**Selection of a crystal with a specified effective electron mass from crystals that contain aluminium**

The search concerned 11 crystals that contain aluminium. An effective electron mass of 0.455 mₑ, with a tolerance of 0.040 mₑ, was to be found, and the candidates were calculated one at a time at the PBE level with CP2K. The calculations were based on structures relaxed in advance with PBEsol.

For each candidate, the band gap was determined in earlier calculations. These values are listed in the following table.

```
candidate	structure	band gap (eV)
Al3InP4	P-43m	1.803
Al4SbAs3	Cm	0.910
Al2InN3	Cc	2.098
LaTiAlSnO6	F-43m	1.974
Al2GaInO6	Pm	2.574
YAlO3	R-3c	5.143
Al2In3P5	Imm2	1.502
Al2In3SbAs4	Cm	0.360
Y2AlBN4	Pm	0.378
LaAl3O6	P3m1	2.391
Al2B3N5	R3m	2.703
```

For crystals that contain aluminium, it was found earlier that the effective electron mass is mostly larger where the band gap is larger. This trend is used in selecting candidates.

1. The search was started with Al2InN3. Its effective electron mass was found to be 0.240 mₑ.
2. A result below the target was obtained, so Al2B3N5 was selected, having a larger band gap of 2.703 eV. The calculation gave 0.449 mₑ.

This crystal meets the tolerance and is recorded as the result of the search, which required two runs.